We want to know the strain along [001] under uniaxial stress at which MnNi3 (P4/mmm) has a density of 8.867 g/cm³, to within 0.004 g/cm³. The runs below were done with PET-OMat-S in UPET. Calculations are available only at the following settings: -1.6, -0.8, 0, +0.8 and +1.6 %.

We start at -1.6 %, which gives 8.926 g/cm³.
Given that the value is too high and that stretching a crystal usually lowers its density, the appropriate next setting is -0.8 %. It yields 8.909 g/cm³.
Right direction, not far enough. The next run is at 0 %, which gives 8.891 g/cm³.
From a linear estimate based on the last two runs, the target should lie at about +1.07 %. Running at +0.8 %, the closest available setting, gives 8.868 g/cm³.
That is close enough to the target of 8.867 g/cm³, and the search ends after four runs.